Dependence of the density of Sr3Hf2O7 (I4/mmm) on biaxial strain in the (001) plane

For Sr3Hf2O7 (I4/mmm), the biaxial strain in the (001) plane is varied until the density lies within 0.020 g/cm³ of 6.655 g/cm³. The density at each setting is calculated with PBE in the unnamed plane-wave code. Runs are available only at -1.6, -0.8, 0, +0.8 and +1.6 %.

We begin at +1.6 % and obtain 6.583 g/cm³. The current value is too low, and stretching a crystal usually lowers its density. This points to 0 % as the next setting. It gives 6.736 g/cm³. The last two results, joined by a straight line, point to about +0.85 %. We run the nearest available setting, +0.8 %, and obtain 6.659 g/cm³. This meets the target of 6.655 g/cm³ within the allowed deviation. No further runs are needed.